At which pressure does the minimum direct gap of B3AsP2 (Pmm2) come to 2.01 eV, within 0.01 eV? The question was answered with evGW@r2SCAN calculations carried out in VASP 6.6.1. The geometries were taken from an earlier relaxation with PBEsol. Runs are available at 0, 4, 8 and 16 GPa and at no other settings, which means the setting in question can only be one of these.

The search begins at 0 GPa, where the result is 2.06 eV. The first run sat at one end of the available settings, and its value came out too high. That left settings on one side only, so the search moved to 4 GPa, which gave 2.01 eV. This satisfies the tolerance, and the search is complete.